To identify which of 13 germanium-doped crystals that contain phosphorus has a maximum gap near the Fermi level of 1.04 eV within 0.03 eV, we calculate the candidates one at a time with PBEsol in the unnamed plane-wave code. Earlier calculations report the distance to the site's neighbours of all candidates, and the table below summarises these values.

```
candidate   crystal structure                                                               defect  mean distance to neighbours (Å)
Al2Ga2As3P              P-4m2  Ge-doped, +0.5% biaxial strain in the (001) plane, cell of 32 atoms                            2.500
AlGaInAsP2                 Cm                                           Ge-doped, cell of 36 atoms                            2.452
Ga5AsP4                    Cm                                           Ge-doped, cell of 30 atoms                            2.394
KPH2O4                   Fdd2                                           Ge-doped, cell of 32 atoms                            1.765
Al3SbAsP                   Cm                                           Ge-doped, cell of 36 atoms                            2.481
Al2GaIn2P5                R3m                                           Ge-doped, cell of 40 atoms                            2.371
CdSiP2                  I-42d                                           Ge-doped, cell of 32 atoms                            2.328
AlInAsP                   R3m   Ge-doped, +3% biaxial strain in the (0001) plane, cell of 28 atoms                            2.556
Ga5As4P                    Cm                                           Ge-doped, cell of 50 atoms                            2.405
GaAlP2                 Pmc2_1                                           Ge-doped, cell of 32 atoms                            2.419
AlIn5As2P4                 Cm                                           Ge-doped, cell of 36 atoms                            2.552
Zn2Si2As3P                 C2                                           Ge-doped, cell of 32 atoms                            2.392
AlGa3As2P2                 Cm                                           Ge-doped, cell of 32 atoms                            2.453
```

Among germanium-doped crystals that contain phosphorus, a larger distance to the site's neighbours mostly goes with a smaller maximum gap near the Fermi level in earlier results. We use this trend to choose the next candidate. For Ge-doped Al2Ga2As3P, the first candidate, we obtain a maximum gap near the Fermi level of 0.84 eV. Since the result is too low, the next candidate has a smaller distance to the site's neighbours. For Ge-doped AlGa3As2P2 (2.453 Å), we obtain 1.05 eV. This crystal meets the requirement, and no further candidates need checking.